We search for the thickness of a film with (010) faces that sets the band gap of ScAlN2 (Pna2_1) to 3.049 eV within 0.010 eV. Each run uses r2SCAN in VASP. Calculations are available only at 3.4, 6.8, 10.3 and 13.7 Å.

We start at 6.8 Å. This gives 2.952 eV. The result lies below the target. A second run at 10.3 Å is needed to find the direction. It yields 3.027 eV.

The last step approached the target without reaching it. We push on to 13.7 Å and obtain 3.055 eV. The target, 3.049 eV, is thus met within the tolerance. In total the search took three runs.